## Finding a set maximum atomic spin moment among crystals that contain nickel

This entry searches 11 crystals that contain nickel for one with a maximum atomic spin moment of 2.73 μB, within 0.08 μB. Candidates are calculated one by one with PBEsol in the unnamed plane-wave code. Density of states near the Fermi level for each candidate, from earlier calculations:

| candidate | structure | DOS within 0.2 eV of the Fermi level (states/eV per atom) |
|---|---|---|
| MnFeNi3Pd3 | Pmmm | 0.7 |
| MgCd2NiO4 | P3m1 | 0.2 |
| FeNi2Pt2 | R-3m | 1.1 |
| Fe5Co2Ni2Pt | P4mm | 0.9 |
| Co2Ni2Ru | R-3m | 1.4 |
| Mn5Ni4Pt | P4/mmm | 0.7 |
| FeCo2Ni3 | P4mm | 1.1 |
| Co2Ni2PdPt | P3m1 | 1.2 |
| Ni5Pd2Pt | P4/mmm | 1.6 |
| Fe5Ni | Cmmm | 1.0 |
| MnNiSn | P6_3/mmc | 0.7 |

For crystals that contain nickel, earlier results indicate that the maximum atomic spin moment is mostly smaller where the density of states near the Fermi level is higher. The search uses this to decide which candidate to try.

Mn5Ni4Pt is calculated first. It gives 3.51 μB.

The result is above the target. Fe5Ni has a higher density of states near the Fermi level (1.0 states/eV per atom) and is tried next. It gives 2.34 μB.

Linear estimate: a density of states near the Fermi level of about 0.9 states/eV per atom. Nearest remaining candidate: Fe5Co2Ni2Pt, with 0.9 states/eV per atom. Result: 2.74 μB.

This crystal meets the target. Done.